## Search for a specified minimum direct gap in crystals of three elements

Which of 9 crystals of three elements has a minimum direct gap of 3.2 eV, within 0.1 eV? We answer this by calculating the minimum direct gap of one candidate after another with PBEsol in the unnamed code. The mean nearest-neighbour distance of each candidate is known from earlier calculations and is listed below.

| candidate | structure | mean nearest-neighbour distance (Å) |
|---|---|---|
| Cu5BrCl4 | I4/mmm | 2.45 |
| TiGeO3 | cubic perovskite | 2.08 |
| NaMgF3 | cubic perovskite | 2.12 |
| ZnCd2Te3 | P3m1 | 2.72 |
| Zn5Se4S | R3m | 2.40 |
| Na2PS3 | C2/m | 2.30 |
| HfSn3O8 | C222 | 2.06 |
| Sr2SnO4 | Cmce | 2.15 |
| CsSnF3 | cubic perovskite | 2.55 |

For crystals of three elements, earlier results indicate that the minimum direct gap is mostly smaller where the mean nearest-neighbour distance is larger. This trend guides the search.

As the first candidate, NaMgF3 has a minimum direct gap of 6.4 eV. The value is too high. We therefore turn to CsSnF3, whose mean nearest-neighbour distance is larger at 2.55 Å, and obtain 1.4 eV. Drawing a straight line through the last two points gives a mean nearest-neighbour distance of about 2.40 Å for the target. Zn5Se4S, with 2.40 Å, is the nearest of those left and gives 1.3 eV. The result for Zn5Se4S moved away from the target, against the rule of thumb, so the mean nearest-neighbour distance is not the only factor. The search continues. To raise the result, we select Sr2SnO4, with a smaller mean nearest-neighbour distance of 2.15 Å. Its value is 3.2 eV. This crystal meets the target, and no further candidates are examined.